The question addressed here is which pressure gives TaNbC2 (P-3m1) a lattice parameter a of 3.625 Å, to within 0.004 Å. Runs are carried out with PBEsol in VASP 6.6.1. The available runs are restricted to 0, 4, 8, 12 and 16 GPa.

At 8 GPa, the starting point, the result is 3.642 Å. It is known that pressure usually shortens the lattice parameters. With the present value too high, the search therefore moves to 16 GPa, which returns 3.607 Å.

A straight line through the last two runs reaches the target at about 11.9 GPa. The nearest available setting is 12 GPa, which gives 3.624 Å. That lies within tolerance of the target of 3.625 Å, and the search stops after three runs.